One of 13 crystals that contain arsenic with a band gap of 2.22 eV, within a tolerance of 0.04 eV, is sought. The candidates are calculated in turn with mTASK, using VASP. The structures used here had previously been relaxed with HSE06. The candidates are listed below together with their mean atomic mass, which is already known.

| candidate | structure | mean atomic mass (u) |
|---|---|---|
| Cd2Ge2AsP3 | C2 | 67.2 |
| Sc2AlGa4InAs8 | Pm | 69.4 |
| MgSiAs2 | I-42d | 50.6 |
| MgSnAsP | I2_12_12_1 | 62.2 |
| ScAlGa4In2As8 | Pm | 73.7 |
| MgGeSbAs | I2_12_12_1 | 73.4 |
| Cd2Si2AsP3 | C2 | 56.1 |
| MgGeAsP | I2_12_12_1 | 50.7 |
| MgSnAs2 | I-42d | 73.2 |
| Mg2SiSnAs4 | I-4 | 61.9 |
| Mg2Ge2SbAs2P | C2 | 62.1 |
| Cd2Sn2AsP3 | C2 | 78.8 |
| Sc3AlGa4As8 | Pm | 65.0 |

In earlier results for crystals that contain arsenic, the band gap mostly falls as the mean atomic mass rises, a higher mean atomic mass going with a smaller band gap. This trend guides the selection.

As the first candidate, Mg2Ge2SbAs2P is taken. Its band gap comes out as 1.91 eV.

This result is too low, so a crystal with a lower mean atomic mass is taken next: Cd2Si2AsP3, with a mean atomic mass of 56.1 u. It gives 2.28 eV.

Since the value exceeds the target, a candidate with a higher mean atomic mass is chosen, namely Mg2SiSnAs4 (61.9 u). The calculation yields 2.25 eV.

The result lies within the tolerance of the target, so this is the crystal that was looked for, and the search is concluded after three runs.